Here is how I searched 12 crystals that contain aluminium for an elastic constant C33 of 136 GPa, within 10 GPa. The runs used PET-OMat-S in UPET, one candidate at a time.

The table lists the volume per atom of every candidate. These values come from earlier calculations.

```
candidate          volume per atom (Å³)
V3Al3As8 (R3)                      25.4
Al6NiPt3 (P3m1)                    15.7
AlCo2Ag2As (P3m1)                  15.3
Al3P2N (I-4m2)                     16.8
ZrHfAlN3 (P3m1)                    10.9
AlRh (NiAs type)                   14.2
Al4SiC2 (R3m)                      14.0
Y2AlInN4 (P-4m2)                   15.2
LiAl2AgTe4 (I-4)                   31.0
Al6CuPt (P-6m2)                    16.2
V6AlSiC4 (P-6m2)                   10.8
Na2Al2SiGe (P4mm)                  21.3
```

Earlier results for crystals that contain aluminium show that those with a larger volume per atom mostly have a lower elastic constant C33. I used that to pick the next candidate. I started with AlRh, which gave 316 GPa. The result was above the target. So I went to a larger volume per atom and chose Na2Al2SiGe (21.3 Å³). That gave 65 GPa. The value was too low, so the next candidate needed a smaller volume per atom. Al3P2N has 16.8 Å³. Its result was 142 GPa. This one fits, so I stopped here.